The aim is to find the biaxial strain in the (0001) plane at which CaZn2P2 (P-3m1) has a maximum zone-centre phonon frequency without LO shift of 296 cm⁻¹, within 1 cm⁻¹. The runs use PBEsol in VASP 6.6.1. The possible settings are -2, -1, 0, +1 and +2 %. Values between them were not calculated.

The search starts at 0 %. This gives 298 cm⁻¹. The value is above the target. The direction is not yet known, so a second run follows at -1 %. The result is 302 cm⁻¹. The last step went the wrong way. The next run is at +2 %, on the other side. It gives 292 cm⁻¹. A straight line through the last two runs reaches the target at about +0.8 %. The nearest available setting is +1 %. It gives 295 cm⁻¹. The value is within the tolerance of the target, so the search stopped.